Finding the biaxial strain in the (11-20) plane that gives Fe3N (P6_322) a target strain normal to the plane

The strain normal to the plane of Fe3N (P6_322) should come to 0.7 %, within 0.2 %. I search over the biaxial strain in the (11-20) plane, with MACE-MPA-0 in MACE. My choice is limited to -2, -1, +1 and +2 %.

Starting point −2 %. Result: 1.6 %.

Current result: too high. Because a crystal that is stretched in a plane usually gets thinner across it, the next setting is +1 %. It gives −0.8 %.

Drawing a straight line through the last two results, I expect the target at about −0.9 %. At −1 %, the nearest setting, the result is 0.8 %.

This is close enough to 0.7 %. The search ends after three runs.